We seek the biaxial strain in the (001) plane at which the density of ZnHgPI (Pmm2) comes to 6.159 g/cm³, within 0.010 g/cm³. Each run is a calculation with PBEsol in GPAW 26.7.0. Runs are possible at -2, -1, 0, +1 and +2 % and at no other setting.

A first calculation at 0 % gives 6.266 g/cm³. The value so far is too high. It is known that stretching a crystal usually lowers its density. The next setting is therefore +1 %, on the side this points to. It gives 6.211 g/cm³. A straight line through the last two runs reaches the target at about +1.9 %. The nearest available setting is +2 %, and it gives 6.160 g/cm³. With this result the target is met within the tolerance. In total the search took three runs.